I look among 11 films that contain indium for one with a surface energy of 0.460 J/m², within 0.060 J/m². Each candidate is calculated separately with r2SCAN in the unnamed code. Earlier calculations give the mean nearest-neighbour distance for each candidate, as listed here.

| candidate | crystal structure | film | mean nearest-neighbour distance (Å) |
|---|---|---|---|
| In2Ag(101) | I4/mcm | 6.7 Å | 2.8399 |
| Al2GaIn3N6(010) | Cm | 10.0 Å | 1.9229 |
| In3P2N(11-20) | P3m1 | 3.9 Å | 2.2769 |
| ScInCu(11-20) | P6_3/mmc | 9.0 Å | 2.6993 |
| InAuSn(0001) | R-3m | 22.9 Å | 2.8520 |
| GaInAg2Se4(100) | I-4 | 9.0 Å | 2.4466 |
| Al3InN4(11-20) | P3m1 | 4.8 Å | 1.8595 |
| InBi(010) | Immm | 12.4 Å | 3.0318 |
| Y3In2N5(11-20) | R-3m | 5.2 Å | 2.1902 |
| La2InNi2(100) | P4/mbm | 11.3 Å | 2.6842 |
| Ga2InAsP2(010) | Imm2 | 12.0 Å | 2.4002 |

To pick candidates, I rely on what earlier results show for films that contain indium: those with a larger mean nearest-neighbour distance mostly have a lower surface energy.

Starting with InBi(010), I find 0.335 J/m².

Since the value is too low, I move to InAuSn(0001), whose mean nearest-neighbour distance is smaller at 2.8520 Å. The result is 0.420 J/m².

This is the crystal I was after, which ends the search.